**Tuning MgZnO2 (P4/mmm) to a wanted band gap by varying the biaxial strain in the (001) plane**

At what biaxial strain in the (001) plane does MgZnO2 (P4/mmm) reach a band gap of 2.417 eV, to within 0.010 eV? Calculations with LDA+U in Quantum ESPRESSO 7.5 can settle this. For this one, runs can be done at -3, -1.5, 0, +1.5 and +3 % and nowhere in between.

Starting at 0 %, the run gives 2.233 eV. Too low, but a single run doesn't show the trend. A second run at +1.5 % gives 2.047 eV. A linear estimate from the last two runs says about -1.5 %. So the next run is at -1.5 %, the nearest available, giving 2.416 eV. The result is within the tolerance around the target, which ends the search after three runs.